Which of 12 crystals that contain aluminium has a net spin moment per atom of 1.159 μB, within 0.040 μB? The net spin moment per atom is calculated with PBE in Quantum ESPRESSO, one candidate at a time. The geometries used here were relaxed with PBEsol first. Below are the candidates with their density of states near the Fermi level, taken from earlier calculations.

\begin{tabular}{lr}
\hline
candidate & DOS within 0.2 eV of the Fermi level (states/eV per atom) \\
\hline
Mn4AlPd2Bi (Cm) & 0.858 \\
AlFe3Ge (Pm-3m) & 1.086 \\
TiAlCoRh (Pmmm) & 0.652 \\
La2AlRuO6 (Fm-3m) & 0.352 \\
ScTiAl2O6 (P-3m1) & 0.189 \\
ScTiAl2O6 (R3) & 0.517 \\
MnAl2RePb2 (P-4m2) & 0.363 \\
Al3CoPt4 (P3m1) & 0.625 \\
AlCo2Ir (Immm) & 0.974 \\
MnAl (CsCl type) & 0.976 \\
LiAlCo2O4 (C2/m) & 0.409 \\
AlFe3C (Pm-3m) & 0.936 \\
\hline
\end{tabular}

Earlier results for crystals that contain aluminium show that a higher density of states near the Fermi level mostly goes with a larger net spin moment per atom. This guides the choice among these candidates.

AlCo2Ir is calculated first and gives 0.891 μB. The result is below the target, so we pick a crystal with a higher density of states near the Fermi level. This is AlFe3Ge, with 1.086 states/eV per atom. It yields 1.172 μB. The result matches the target within the tolerance. The search ends with this crystal after two runs.